# Searching crystals that contain lanthanum for a target bulk modulus

This search goes through 8 crystals that contain lanthanum until one reaches a bulk modulus of 171.25 GPa within 4.00 GPa. Calculations use PET-OMat-S in UPET 0.3.1, one candidate at a time. The table lists the volume per atom of each candidate, taken from earlier calculations.

| candidate | volume per atom (Å³) |
|---|---|
| La2CuRuSb4 (P-4m2) | 25.39 |
| LaLuB4C4 (P4/m) | 10.71 |
| La2FeCoO6 (Fm-3m) | 11.58 |
| Li4LaNbN4 (P2/m) | 11.50 |
| La3ScAl2O9 (P4/mmm) | 11.91 |
| La2Ni5Cu5 (Amm2) | 14.85 |
| La2Al3Fe (R-3m) | 21.22 |
| KLaCl4 (R-3m) | 31.00 |

Previous results for crystals that contain lanthanum show volume per atom and bulk modulus moving in opposite directions in most cases, with a larger volume per atom usually paired with a lower bulk modulus. This guides the selection.

The first candidate is KLaCl4, with a bulk modulus of 21.87 GPa.

That is too low, so a crystal with a smaller volume per atom comes next: Li4LaNbN4, with a volume per atom of 11.50 Å³. It gives 95.79 GPa.

Below the target, so the search turns to a smaller volume per atom. LaLuB4C4, at 10.71 Å³, yields 169.42 GPa.

This crystal matches the target of 171.25 GPa, and the search ends after three runs.